**Selecting from crystals that contain iodine by Fermi velocity**

Among 15 crystals that contain iodine, one with a Fermi velocity of 8.53 ×10⁵ m/s within 0.20 ×10⁵ m/s is sought. PBE calculations in VASP 6.6.1, one candidate at a time. Below are the mean nearest-neighbour distances of all candidates, as calculated earlier.

```json
[
  {"candidate": "Mn2PI (P-6m2)", "mean nearest-neighbour distance (Å)": 2.6144},
  {"candidate": "MnNiPI (P3m1)", "mean nearest-neighbour distance (Å)": 2.4731},
  {"candidate": "MnZnPI (P3m1)", "mean nearest-neighbour distance (Å)": 2.5593},
  {"candidate": "Ni2PI (R-3m)", "mean nearest-neighbour distance (Å)": 2.4397},
  {"candidate": "ZnCuIN (R3m)", "mean nearest-neighbour distance (Å)": 2.3130},
  {"candidate": "Co2PI (P-6m2)", "mean nearest-neighbour distance (Å)": 2.4194},
  {"candidate": "Fe2PI (R-3m)", "mean nearest-neighbour distance (Å)": 2.4684},
  {"candidate": "Cd2AsI (R-3m)", "mean nearest-neighbour distance (Å)": 2.9262},
  {"candidate": "Ti2IN (P-6m2)", "mean nearest-neighbour distance (Å)": 2.4001},
  {"candidate": "MgCuPI (Pmm2)", "mean nearest-neighbour distance (Å)": 2.4667},
  {"candidate": "Cd2SbI (P4/mmm)", "mean nearest-neighbour distance (Å)": 3.0916},
  {"candidate": "CoNiPI (P3m1)", "mean nearest-neighbour distance (Å)": 2.2366},
  {"candidate": "Cd2SbI (R-3m)", "mean nearest-neighbour distance (Å)": 3.0597},
  {"candidate": "PdPtAsI (P3m1)", "mean nearest-neighbour distance (Å)": 2.6964},
  {"candidate": "MgCuPI (P4/mmm)", "mean nearest-neighbour distance (Å)": 2.7412}
]
```

Earlier results for crystals that contain iodine show that a larger mean nearest-neighbour distance mostly goes with a higher Fermi velocity. This guides the choice of candidates.

Mn2PI first. Its Fermi velocity comes out as 2.82 ×10⁵ m/s. Since the result falls short, the next pick has a larger mean nearest-neighbour distance: Cd2SbI (P4/mmm) at 3.0916 Å, yielding 8.59 ×10⁵ m/s. Close enough to 8.53 ×10⁵ m/s, so this is the crystal sought.